Target: a transverse strain of −0.03 % for W3MoO12 (Pmmm), with a tolerance of 0.01 %. We vary the strain along [100] under uniaxial stress and calculate each case with PBE in GPAW. Any run has to use one of -1, -0.5, +0.5 and +1 %. Settings in between are not available.

The first calculation is at −1 %, and it gives 0.07 %. We are too high at the moment. We know that a crystal that is stretched in one direction usually shrinks across it. That points to −0.5 %, which gives 0.04 %. Drawing a line through the last two points puts the target near +0.67 %. We take +0.5 %, the closest option, and get −0.03 %. The search ends at +0.5 % with −0.03 %, after three runs.